# Protocol: finding a chosen Young's modulus within a set of crystals that contain lanthanum

The Young's modulus is to be calculated with PBE in SIESTA 5.4.2, one crystal at a time, until one of 17 crystals that contain lanthanum is found with a value of 130.17 GPa, within 4.00 GPa. Earlier calculations give the volume per atom for every candidate, as the following table shows.

```
candidate	structure	volume per atom (Å³)
LaOF	half-Heusler	16.02
La3In	Cu3Au type	33.23
LaAs	rock salt	29.93
LaOF	R-3m	16.18
LaSe	rock salt	28.88
LaAlO3	cubic perovskite	11.16
LaZnPO	P4/nmm	18.38
Li2LaGa	Heusler	20.68
La2MgAu2Sn	P3m1	26.72
LaPtSb	P-6m2	26.09
CaLa	CsCl type	39.06
La3AlN	Pm-3m	26.92
La3InC	Pm-3m	29.22
LaOF	P4/nmm	16.38
RbLaSeO	Pmm2	32.35
Sr3Ca4La	Im-3m	43.52
La2PN	P4/mmm	23.66
```

In earlier results for crystals that contain lanthanum, those with a larger volume per atom mostly had a lower Young's modulus. This trend is used to decide which candidate to try next. Starting with LaOF (R-3m), the calculated Young's modulus is 134.55 GPa. The value is too high, so the search turns to a larger volume per atom: LaOF (P4/nmm), at 16.38 Å³, gives 127.72 GPa. With this the search is complete. This crystal meets the target of 130.17 GPa within the tolerance.